There are 13 candidates, all of them crystals that contain lutetium. We want one with a band gap of 2.51 eV, accurate to 0.20 eV. The calculations use optB88-vdW, run in SIESTA.

We already have the mean atomic mass for each crystal. It is shown in the table.

```
candidate     structure  mean atomic mass (u)
LuNi2P2C         I4/mmm                    61
LuYO3              P3m1                    62
LuAuSn     half-Heusler                   164
LuZnSn     half-Heusler                   120
LuMg          CsCl type                   100
LiLu4ScS8         F-43m                    72
LiLu4AlS8         F-43m                    71
LuAgF4             R-3m                    60
LiLuH2F2            R3m                    37
LuZn          CsCl type                   120
LuScI2O2           P4mm                    84
LuTaO4             Cmmm                    70
LuCdSn     half-Heusler                   135
```

Earlier results for crystals that contain lutetium show a trend. Those with a higher mean atomic mass mostly have a smaller band gap. We use this to guide the choice.

A first calculation for LiLuH2F2 yields a band gap of 3.81 eV. The last result lies above the target. We pick LuTaO4, since its mean atomic mass of 70 u is higher. Its result is 2.54 eV. The value matches the target within the tolerance. This crystal is the one sought, found after two runs.